The runs below search for the biaxial strain in the (100) plane that gives Ga3InSe4 (Cm) a minimum direct gap of 1.46 eV, allowing 0.04 eV either way. They were done with r2SCAN+D3(BJ) in GPAW. The data set contains runs for -1.6, -0.8, 0, +0.8 and +1.6 %, and for no other settings.

The first setting tried is 0 %, and the result is 1.18 eV. Since the value is too low and the direction is not yet known, a second run is made at -1.6 %. The result is 1.56 eV. The target lies between the results at -1.6 % and 0 %, so the next run is at -0.8 %, between the two. It gives 1.37 eV. Between the neighbouring settings -1.6 % and -0.8 %, the result passes through the target of 1.46 eV. Neither of the two results is within the tolerance, however, so no setting is accepted. The closest result comes from -0.8 % and is 1.37 eV. A linear estimate places the target at about -1.18 %.